# Tuning the density of H2C6S2I2O (P-1) by biaxial strain in the (100) plane

This exercise finds the biaxial strain in the (100) plane giving H2C6S2I2O (P-1) a density of 3.12 g/cm³, within 0.01 g/cm³. All runs are r2SCAN+rVV10 calculations in the unnamed plane-wave code. Only the settings -1, -0.5, 0, +0.5 and +1 % are available for runs.

The search begins at 0 %, with a result of 3.14 g/cm³.
The value so far is too high. Since stretching a crystal usually lowers its density, the next run uses +0.5 %. It gives 3.12 g/cm³.
The deviation from the target of 3.12 g/cm³ is within the tolerance, so no further runs are needed.